**A crystal with the wanted Fermi velocity among crystals that contain silicon**

Which of the 13 crystals that contain silicon has a Fermi velocity of 9.67 ×10⁵ m/s, give or take 0.30 ×10⁵ m/s? I checked one candidate at a time with rev-vdW-DF2 calculations in Quantum ESPRESSO.

I have listed the mean nearest-neighbour distance for every candidate below, as known from earlier calculations.

| candidate | structure | mean nearest-neighbour distance (Å) |
|---|---|---|
| SiPbAsP | R3m | 2.44 |
| SiPb2C | Pmm2 | 2.24 |
| InAgSi | I4mm | 2.88 |
| InCuSi | I4mm | 2.65 |
| TaSiSnC | R3m | 2.16 |
| SiC | WC type | 2.10 |
| ZrSiC2 | P-6m2 | 2.00 |
| BeSiP2 | P-6m2 | 2.19 |
| SiPbC2 | Pmm2 | 1.90 |
| InNiSi | I4mm | 2.55 |
| NbSiC2 | R3m | 1.77 |
| Si2SnC | R3m | 2.11 |
| InAuSi | I4mm | 2.83 |

For crystals that contain silicon, previous results suggest that the mean nearest-neighbour distance and the Fermi velocity mostly rise together. Candidates with a larger mean nearest-neighbour distance should therefore have a higher Fermi velocity, and I chose on that basis.

I started with BeSiP2, which gave 6.43 ×10⁵ m/s. To bring the value up, I chose InNiSi, with a larger mean nearest-neighbour distance of 2.55 Å, and it gave 7.81 ×10⁵ m/s. Since the result was too low, I moved to a crystal with a larger mean nearest-neighbour distance, InAuSi (2.83 Å), and got 9.51 ×10⁵ m/s. Since this is within the tolerance, this crystal is the answer, found after three runs.